## Finding a crystal with a wanted transverse speed of sound among crystals of space group P6_3/mmc

The question here is which of 15 crystals of space group P6_3/mmc has a transverse speed of sound of 1.675 km/s, within 0.100 km/s. The transverse speed of sound is calculated one candidate at a time with PET-OMAD-S in UPET.

For each candidate, the mean nearest-neighbour distance has been calculated before, and the values are given in the table below.

```
candidate  mean nearest-neighbour distance (Å)
TaBeSi                                   2.296
GaCuO2                                   1.879
SrMg2                                    3.344
GaSn2N                                   2.589
GaAuO2                                   2.017
LiNbS2                                   2.490
K3As                                     3.338
AlCuO2                                   1.867
Li2CuAs                                  2.491
Na3Sb                                    3.106
ZrOs2                                    2.696
LiAlC                                    2.182
InCuO2                                   1.912
ZrBeSi                                   2.361
MoN2                                     1.603
```

Earlier results for crystals of space group P6_3/mmc show that those with a larger mean nearest-neighbour distance mostly have a lower value of the transverse speed of sound. This was used to guide the choice of candidates.

1. The first candidate is MoN2, and its transverse speed of sound comes out as 5.021 km/s.
2. This is too high, so the next candidate has a larger mean nearest-neighbour distance: Na3Sb, with 3.106 Å. It gives 2.159 km/s.
3. The value is too high. The next choice is therefore K3As, which has a larger mean nearest-neighbour distance of 3.338 Å, and its result is 1.730 km/s.

This matches the target of 1.675 km/s within the tolerance, so the search among the crystals ends here.